### Finding the biaxial strain in the (100) plane at which Sb2Se3 (Pnma) has a desired strain normal to the plane

The aim was to find the biaxial strain in the (100) plane at which Sb2Se3 (Pnma) attained a strain normal to the plane of −1.5 % within 0.2 %. Calculations were performed with PET-MAD-S 1.6+D3(BJ) in UPET. Only the settings -1.5, -0.75, +0.75 and +1.5 % were available for the calculations.

The search began at −1.5 %, which gave 1.7 %.

It is known that a crystal that is stretched in a plane usually gets thinner across it. As the current value was too high, +0.75 % was tried next and yielded −0.7 %.

A straight line through the last two runs reached the target at about +1.50 %. The nearest available setting, +1.5 %, gave −1.4 %.

This value fell within the tolerance, so the search was concluded after three runs.